For ZrSiO4 (I4_1/a), which biaxial strain in the (001) plane gives a minimum direct gap of 4.363 eV, to within 0.010 eV? Calculations with PBE, run in VASP, will tell us. The set of available settings is limited to -1, -0.5, 0, +0.5 and +1 %.

Starting at 0 %, we obtain 4.261 eV. This is too low. With only one run it is not clear which way to go, so a second run is made at −0.5 %. It gives 4.310 eV.

From a straight line through the two most recent points, the target lies near −1.04 %. At −1 %, the nearest available setting, the result is 4.358 eV. As this falls within the tolerance, we stop the search, having made three runs in total.